One at a time, candidates from 13 films with (110) faces that contain sulfur are calculated with PBE in GPAW until one shows an electron affinity of 4.567 eV, within 0.070 eV.

From earlier calculations, the band gaps of the candidates are as follows.

| candidate | crystal structure | film | band gap (eV) |
|---|---|---|---|
| LiGaS2(110) | I-42d | 10.0 Å | 2.73 |
| LiPS3(110) | C2/m | 5.6 Å | 2.09 |
| SnS2(110) | Fd-3m | 7.9 Å | 0.91 |
| Cd2TeS(110) | – | 9 Å, S at the surface | 0.95 |
| Zn2TeS(110) | – | 9 Å, S at the surface | 1.09 |
| Si4SO7(110) | – | 12 Å, S at the surface | 3.39 |
| Sn2TeS3(110) | Imm2 | 10.9 Å | 0.17 |
| AlCuS2(110) | I-42d | 3.8 Å | 2.60 |
| BaS(110) | rock salt | 13.7 Å | 1.91 |
| GaCuS2(110) | I-42d | 9.5 Å | 1.22 |
| CdHgS2(110) | Pmn2_1 | 14.6 Å | 0.83 |
| HfReTe2S2(110) | Imm2 | 10.5 Å | 0.18 |
| TiS2(110) | Pca2_1 | 12.7 Å | 0.58 |

Among films with (110) faces that contain sulfur, a larger band gap has mostly gone together with a smaller electron affinity in earlier results, and the choice of candidates follows this trend.

The first candidate is GaCuS2(110), whose electron affinity comes out as 4.162 eV. This is too low, so a crystal with a smaller band gap comes next: CdHgS2(110), with a band gap of 0.83 eV. It gives 4.923 eV. A straight line through the last two results suggests a band gap near 1.01 eV. Cd2TeS(110), at 0.95 eV, is the nearest remaining candidate and yields 4.584 eV. The value matches 4.567 eV within the tolerance, so this is the crystal sought.